**Finding the biaxial strain in the (100) plane that gives Al2GaN3 (C222) a prescribed density**

The density of Al2GaN3 (C222) is to be brought to 4.186 g/cm³, with a tolerance of 0.005 g/cm³, by varying the biaxial strain in the (100) plane. All values are obtained from PBEsol calculations in VASP. Calculations can be carried out at the following settings only: 0, +1, +2 and +3 %.

The first run, at +3 %, gives 4.160 g/cm³. The next setting is fixed by the observation that stretching a crystal usually lowers its density. As the present value is too low, the run is made at +1 %. It gives 4.222 g/cm³. A straight line through the last two runs reaches the target at about +2.2 %. The nearest available setting is +2 %, which gives 4.189 g/cm³. The target of 4.186 g/cm³ is thus met within the tolerance, and the search is complete after three runs.